## Which of the crystals that contain rubidium reaches a given formation energy

This part of the data set asks which of 11 crystals that contain rubidium has a formation energy of −2.522 eV/atom, within 0.070 eV/atom. The formation energy is calculated for one candidate at a time with PBE in VASP.

The following table collects the volume per atom of the candidates, as found in earlier calculations.

```
candidate     structure  volume per atom (Å³)
Rb2NiF6           Fm-3m                 17.82
RbLaZrHfO6           Cm                 14.47
RbAgI2            P-3m1                 38.69
Rb3BiSbCl9         P3m1                 34.88
Cs3Rb3Br2O2        Fmmm                 37.79
RbKNb2O6           Pma2                 16.34
Rb6IClO2         P4/mmm                 35.08
Rb2La2Sb2O         Imm2                 33.15
RbLaTi2O6        P4/mmm                 12.44
CsRbCa2Y2Te6       Amm2                 41.45
Rb2TaNbO6        P4/mmm                 13.48
```

Earlier results for crystals that contain rubidium show that those with a larger volume per atom mostly have a higher formation energy. This guides the choice of candidates.

Rb2La2Sb2O is calculated first, with a result of −1.184 eV/atom.

The last result is too high, so a crystal with a smaller volume per atom is next: RbLaZrHfO6, whose volume per atom is 14.47 Å³. It gives −3.242 eV/atom.

By a linear estimate from the last two results, the target corresponds to a volume per atom near 21.01 Å³. The closest remaining candidate is Rb2NiF6 (17.82 Å³), which yields −2.222 eV/atom.

Drawing a straight line through the last two points gives a volume per atom of roughly 16.83 Å³ for the target, and the nearest remaining candidate, RbKNb2O6 (16.34 Å³), yields −2.543 eV/atom.

With this result the search is complete. It took four runs in total.